### Which of the crystals that contain zinc has the effective hole mass we are after?

We are looking for a crystal with an effective hole mass of 0.27 mₑ, within 0.03 mₑ, among 10 crystals that contain zinc. The effective hole mass of each candidate is calculated with PW91 in SIESTA 5.4.2, one by one. The crystal structures were relaxed beforehand with PBEsol, a different method from the one used for these values.

We can start from earlier results, which give the following values of band gap for the candidates.

| candidate | band gap (eV) |
|---|---|
| Lu2ZnS4 (spinel) | 0.5 |
| ScZnInO4 (R3m) | 2.0 |
| Na4Zn4SiSe2C (I4mm) | 0.9 |
| Mg4ZnO5 (R-3m) | 3.5 |
| Mg4ZnO5 (I4/mmm) | 2.9 |
| MgZnCd2S4 (P3m1) | 1.7 |
| Na2Zn2SiSe (P4mm) | 0.4 |
| Ca4ZnO5 (R-3m) | 3.5 |
| Na2Zn2SeC (P4mm) | 0.6 |
| Mg2Zn3Se2S3 (R3m) | 2.1 |

For crystals that contain zinc, earlier results show that band gap and effective hole mass tend to rise together: a larger band gap mostly means a larger effective hole mass. We use this to pick the next candidate.

Our first calculation, for Na4Zn4SiSe2C, gives 1.41 mₑ. That is too high, so the next pick has a smaller band gap: Na2Zn2SiSe, at 0.4 eV. It gives 0.25 mₑ. This crystal fits the target of 0.27 mₑ, and the search ends here.